# Matching a wanted minimum direct gap among crystals of two elements

The task is to find, among 16 crystals of two elements, a crystal whose minimum direct gap is 5.776 eV to within 0.200 eV. Each candidate is calculated in turn with optB88-vdW, using VASP.

For each candidate we already know the mean atomic mass, as listed below.

```
candidate          mean atomic mass (u)
AlN (P-6m2)                        20.5
ZrSe2 (P2_1/c)                     83.1
RuSe2 (Pa-3)                       86.3
BSe (R-3m)                         44.9
Si3Sn (R3m)                        50.7
SiO2 (I-42d)                       20.0
MoTe2 (R3m)                       117.0
Si3Ge5 (P-43m)                     55.9
CO2 (Pa-3)                         14.7
MgTe (P4_2/mnm)                    76.0
SiC5 (P3m1)                        14.7
SrSe (rock salt)                   83.3
Cu2Se (Pn-3m)                      68.7
CuI (R3m)                          95.2
PtS (P4_2/mmc)                    113.6
GeC (zinc blende)                  42.3
```

Among crystals of two elements, earlier results show that the minimum direct gap is mostly smaller when the mean atomic mass is higher, which gives us a sensible order in which to test the candidates.

We start with GeC, whose minimum direct gap comes out as 2.921 eV. Because the value is below the target, we look for a lower mean atomic mass and take CO2 (14.7 u). Its result is 6.748 eV. A straight line through the last two results puts the target at a mean atomic mass of about 21.7 u. Nearest remaining: AlN (20.5 u), which gives 2.005 eV. That falls short of the target, so we move to SiO2, which has a lower mean atomic mass of 20.0 u. The calculation gives 5.834 eV. This matches the target of 5.776 eV, so the search stops after four runs.